# Density of states near the Fermi level of TaNb4N5 (Amm2) as a function of share of N replaced by C: locating a target value

Using SIESTA with PBE, a series of runs is made to locate the share of N replaced by C at which the density of states near the Fermi level of TaNb4N5 (Amm2) matches 0.592 states/eV per atom to within 0.030 states/eV per atom. Calculations can be run only at the following settings: 0, 40, 60, 80 and 100 %.

The search begins at 100 %, where the value is 0.767 states/eV per atom. Next is 60 %, which gives 0.584 states/eV per atom. It was chosen because the first run, at an extreme of the range, gave a value above the target, so only one side of the range was left to search. The target is reached to within tolerance, and the search ends.